The target is a transverse speed of sound of 1.969 km/s, within 0.070 km/s, among 10 crystals of two elements. Each candidate is calculated in turn with SevenNet-l3i5, using SevenNet 0.13.0. From earlier calculations, the mean nearest-neighbour distance of every candidate is already known:

```
candidate   structure  mean nearest-neighbour distance (Å)
Co5Cu            C2/m                               2.4516
Hf3As2           C2/m                               2.6927
Mn4N            Pm-3m                               2.0267
Ga2Ru          P4/mmm                               2.5546
TiW6             C2/m                               2.7069
Ni4Ir5         I4/mmm                               2.6149
Si7Sn            Pmm2                               2.4030
Th5Sb3       P6_3/mcm                               3.1811
NiIr3      Cu3Au type                               2.6814
MnAg3      Cu3Au type                               2.9020
```

In earlier results for crystals of two elements, crystals whose mean nearest-neighbour distance is larger mostly had a lower transverse speed of sound. The search follows this rule within the family.

1. A first calculation, for Hf3As2, yields 2.046 km/s.
2. Too high a value calls for a larger mean nearest-neighbour distance. The candidate TiW6, with 2.7069 Å, is calculated next and gives 1.951 km/s.

This is the crystal the search was looking for, found after two runs.